Finding the biaxial strain in the (100) plane that gives AlGa3In2N6 (Cm) a set band gap

CP2K calculations with PBE guide the search. The target is a band gap of 0.904 eV for AlGa3In2N6 (Cm), within 0.005 eV. We vary the biaxial strain in the (100) plane. We restrict the search to the settings we can compute, which are -1.2, 0, +1.2 and +2.4 %.

At 0 % the calculation gives 0.981 eV. The result lies too high. A single run cannot show the trend. We test -1.2 % and get 0.999 eV. The step makes things worse. We reverse and try +1.2 %. This gives 0.951 eV. The direction is right, the step too short. At +2.4 % the result is 0.906 eV. This meets the target of 0.904 eV. The search ends.

The table lists every run above in the order it was made.

<table>
<tr><th>strain (%)</th><th>band gap (eV)</th></tr>
<tr><td>0</td><td>0.981</td></tr>
<tr><td>-1.2</td><td>0.999</td></tr>
<tr><td>1.2</td><td>0.951</td></tr>
<tr><td>2.4</td><td>0.906</td></tr>
</table>